**Picking one of the crystals that contain titanium by its formation energy**

In this exercise we look among 12 crystals that contain titanium for one with a formation energy of -0.6167 eV/atom, within 0.0700 eV/atom. The formation energy is calculated for one candidate at a time with PET-OMAD-S in UPET 0.3.1.

The following table shows the volume per atom for each candidate, as obtained in earlier calculations.

```
candidate  structure  volume per atom (Å³)
TiSnS4          Imma                 21.05
TiTaCN        P4/mmm                 10.21
Hf2TiN3       I4/mmm                 10.80
TiMoC2          P3m1                 11.66
TiNb3H8        Pm-3m                  7.52
HfTi2TaN4       P3m1                 10.10
HfTiN2          Pmmn                 10.42
TiNb2Si6        C222                 14.22
TiV2N         P4/nmm                 11.36
Hf2TiMoN4       P4mm                 10.62
Ti3Ta2          P3m1                 17.30
TiTaRuW        F-43m                 15.31
```

Earlier results for crystals that contain titanium show that those with a larger volume per atom mostly have a higher formation energy, and we use this to guide the choice of candidates.

1. The calculation for HfTi2TaN4, our first candidate, yields -1.7403 eV/atom.
2. That falls short of the target, so we move to TiTaRuW, which has a larger volume per atom of 15.31 Å³. The calculation gives -0.1086 eV/atom.
3. A straight line through the last two results puts the target at a volume per atom of about 13.69 Å³. Of the candidates left, TiNb2Si6 is closest, at 14.22 Å³. It gives -0.6605 eV/atom.

This is the crystal we wanted, found after three runs.